## Finding a target band gap among crystals that contain oxygen

Among 11 crystals that contain oxygen, I searched for the one whose band gap is 9.3 eV, with a tolerance of 0.2 eV. I calculated the band gap for each candidate in turn using DSH in VASP 6.6.1. All structures were taken from an earlier relaxation with HSE06.

I started from the known mean atomic mass of the candidates, listed below.

| candidate | mean atomic mass (u) |
|---|---|
| Hf2SiGeO8 (I-4m2) | 49 |
| ZrPb2O4 (I4/mmm) | 81 |
| Li6PClO5 (F-43m) | 14 |
| SrCaO2 (P-3m1) | 40 |
| LaYAl2O6 (P4/mmm) | 38 |
| YAlO3 (cubic perovskite) | 33 |
| SiSnPb2O8 (Immm) | 57 |
| Sr2Cu2SeOF2 (P4mm) | 54 |
| Sr4Cu4Se2SOF4 (I4mm) | 55 |
| BiFeO3 (R3c) | 63 |
| LaInAu2O4 (C2/m) | 89 |

My choice was guided by a trend in earlier results for crystals that contain oxygen: those with a higher mean atomic mass mostly have a smaller band gap. For LaYAl2O6, the first candidate, I got a band gap of 5.5 eV. To bring the result up, I went to Li6PClO5, which has a lower mean atomic mass (14 u). Its result was 9.4 eV. This crystal matches the target of 9.3 eV within the tolerance, which ended my search.